# Search for a target elastic constant C44 among crystals of space group R3m

The aim is to identify, among 10 crystals of space group R3m, a crystal whose elastic constant C44 is 31.8 GPa to within 3.0 GPa. Candidates are calculated one after another with PBE using VASP. The volume per atom of each candidate is known from earlier calculations and is listed below.

| candidate | volume per atom (Å³) |
|---|---|
| NaScPBr | 23.84 |
| Al2GaB2N5 | 9.00 |
| CsLaNF | 23.07 |
| CrAgS2 | 18.43 |
| GeSnS2 | 23.07 |
| BaTiO3 | 13.54 |
| AlCuSeS | 20.93 |
| Al4InP5 | 21.89 |
| HfZnP2 | 23.00 |
| ZnSiN2 | 10.78 |

Earlier results for crystals of space group R3m show that those with a larger volume per atom mostly have a lower elastic constant C44. This guides the choice of the next candidate.

For HfZnP2, the first crystal calculated, the elastic constant C44 is 7.4 GPa.

Since the result is below target, CrAgS2 is chosen for its smaller volume per atom of 18.43 Å³. It gives 19.9 GPa.

A straight line through the last two results puts the target at a volume per atom of about 14.08 Å³. Of the remaining candidates, BaTiO3 comes nearest (13.54 Å³) and gives 31.6 GPa.

The result is close enough to 31.8 GPa, so this is the crystal that was looked for. The search took three runs.